# Selection of a crystal with a chosen longitudinal speed of sound from crystals of three elements

The search concerns 8 crystals of three elements. The aim is to find one with a longitudinal speed of sound of 5.124 km/s ± 0.060 km/s, calculating the candidates one at a time with RPBE in VASP.

For each candidate, the mean nearest-neighbour distance is already available from previous calculations.

```
candidate,structure,mean nearest-neighbour distance (Å)
WPN,P3m1,1.85
Al2RhIr,P4/mmm,2.62
Sc2TeO2,I4/mmm,2.37
Ga3AlAs4,P-43m,2.51
NaLaO2,I4_1/amd,2.47
Ga3BAs4,P-43m,2.31
TiSnO4,Cmmm,2.02
Zn2TeSe,P3m1,2.57
```

In earlier results for crystals of three elements, the mean nearest-neighbour distance and the longitudinal speed of sound mostly move in opposite directions: a larger mean nearest-neighbour distance comes with a lower longitudinal speed of sound. The search uses this.

1. The first candidate is Sc2TeO2. Its longitudinal speed of sound comes out as 5.224 km/s.
2. Since the value is too high, the search moves to a larger mean nearest-neighbour distance. NaLaO2, with 2.47 Å, gives 5.117 km/s.

This crystal is the one sought, and the search ends.